Among 10 crystals of space group Pm that contain sulfur, one is sought whose minimum direct gap lies within 0.03 eV of 1.39 eV. Each candidate is calculated in turn with HSE06@PBE in GPAW 26.7.0. Geometries were taken from a prior relaxation with r2SCAN+rVV10.

The mean atomic mass of each candidate is already known and is listed below.

| candidate | mean atomic mass (u) |
|---|---|
| PtSnSe2S2 | 89.31 |
| Sn4Te2SeS | 105.13 |
| GeSnSeS | 75.59 |
| W4TeSe3S4 | 102.34 |
| Mo4TeSe3S4 | 73.05 |
| Ge2Sn2Se3S | 81.46 |
| Ge2SeS | 64.07 |
| Mo4Te4Se3S | 96.93 |
| Ge3PbS4 | 69.17 |
| Pb4Te2SeS | 149.38 |

Earlier results for crystals of space group Pm that contain sulfur show that those with a higher mean atomic mass mostly have a smaller minimum direct gap. This guides the choice of candidates. Candidate 1: PtSnSe2S2. Result: 1.68 eV. Above target. Next: Sn4Te2SeS, higher mean atomic mass (105.13 u). Result: 0.56 eV. Estimate (straight line through the last two results): mean atomic mass about 93.41 u. Nearest remaining: Mo4Te4Se3S (96.93 u). Result: 1.40 eV. This is the crystal that was sought, and the search ends.